Looking among 12 crystals that contain titanium for a density of states near the Fermi level of 1.48 states/eV per atom within 0.05 states/eV per atom. Density of states near the Fermi level is calculated for one candidate at a time, with PBE in GPAW 26.7.0. Volume per atom for each candidate, from earlier calculations:

```json
[
  {"candidate": "TiAl6Mo", "structure": "C2/m", "volume per atom (Å³)": 15.466},
  {"candidate": "CaLa2Ti", "structure": "P-3m1", "volume per atom (Å³)": 32.542},
  {"candidate": "YTiO3", "structure": "cubic perovskite", "volume per atom (Å³)": 11.745},
  {"candidate": "HfTiN", "structure": "Pmn2_1", "volume per atom (Å³)": 14.048},
  {"candidate": "Ti3Nb", "structure": "Amm2", "volume per atom (Å³)": 17.517},
  {"candidate": "TiAl2CoNi2", "structure": "P3m1", "volume per atom (Å³)": 12.466},
  {"candidate": "TiNiPt2Si4", "structure": "Pm", "volume per atom (Å³)": 14.865},
  {"candidate": "TiIrSi2", "structure": "Pmc2_1", "volume per atom (Å³)": 14.372},
  {"candidate": "Ti3Hg", "structure": "Pm-3n", "volume per atom (Å³)": 17.554},
  {"candidate": "TiFeH2", "structure": "Pmma", "volume per atom (Å³)": 7.831},
  {"candidate": "ZrTi2C3", "structure": "P-3m1", "volume per atom (Å³)": 11.135},
  {"candidate": "TiTa7", "structure": "P2/m", "volume per atom (Å³)": 18.165}
]
```

In earlier results for crystals that contain titanium, the density of states near the Fermi level is mostly higher when the volume per atom is larger. This is used to pick candidates.

First candidate: TiAl2CoNi2, density of states near the Fermi level 0.80 states/eV per atom. The result is too low, so TiTa7 follows, its volume per atom larger at 18.165 Å³. Result 1.50 states/eV per atom. This crystal meets the target of 1.48 states/eV per atom within tolerance. Search ends.